ScNi6AsP3 (P-6m2): finding the strain along [0001] under uniaxial stress that gives a target transverse strain

The question addressed by these PBE calculations in VASP 6.6.1 is at which strain along [0001] under uniaxial stress the transverse strain of ScNi6AsP3 (P-6m2) equals -0.590 %, within a tolerance of 0.070 %. Runs can be performed at -2.4, -1.2, +1.2 and +2.4 %, and at no settings in between.

We start at +1.2 %, where the calculation yields -0.375 %. At this point the result is too high. It is known that a crystal that is stretched in one direction usually shrinks across it. This points the search toward +2.4 %, where the value is -0.725 %. Both neighbouring settings, +1.2 % and +2.4 %, miss the tolerance, although the target of -0.590 % lies between their results. The search therefore reports +2.4 % as the closest, with -0.725 %. Interpolating linearly between the two results gives an estimate of about +1.9 %.